A crystal with a chosen minimum direct gap among crystals of space group P6_3mc that contain oxygen

Target: a minimum direct gap of 5.2 eV, within 0.2 eV. The candidates are 8 crystals of space group P6_3mc that contain oxygen. Their minimum direct gap is calculated one by one with PBE in SIESTA 5.4.2.

Each candidate already has a calculated volume per atom. The values are as follows.

```
candidate,volume per atom (Å³)
HfSiO4,23.540
SiSn6O8,19.184
Mg6SiO8,14.280
BaGeO3,14.938
LiCoO2,8.296
CdHClO,15.927
ZrSiO4,23.914
SiGe6O8,16.942
```

Earlier results for crystals of space group P6_3mc that contain oxygen show a trend. Those with a larger volume per atom mostly have a larger minimum direct gap. This guides the choice. The rule applies only to crystals of space group P6_3mc that contain oxygen. The search starts with Mg6SiO8. The result is 0.4 eV. This lies below the target. The search moves to a larger volume per atom. The candidate is ZrSiO4 (23.914 Å³), and it gives 5.3 eV. It matches the target of 5.2 eV. The search stops after two runs.